**Finding the strain along [010] under uniaxial stress that gives Al3GaAs2P2 (Pm) the wanted band gap**

The goal is a band gap of 1.49 eV for Al3GaAs2P2 (Pm), with a tolerance of 0.02 eV, and the setting we vary is the strain along [010] under uniaxial stress. Each run is an r2SCAN calculation in VASP. The set of possible runs is limited to -4.5, -3, -1.5 and 0 %.

Our first setting is -1.5 %, and it gives 1.64 eV. We're above the target, and from one run we can't see which way to go. The next run, at -3 %, gives 1.48 eV. At -3 %, with 1.48 eV, we're within the tolerance, and we can stop after two runs. An interpolation between the runs puts an exact 1.49 eV at roughly -2.91 %.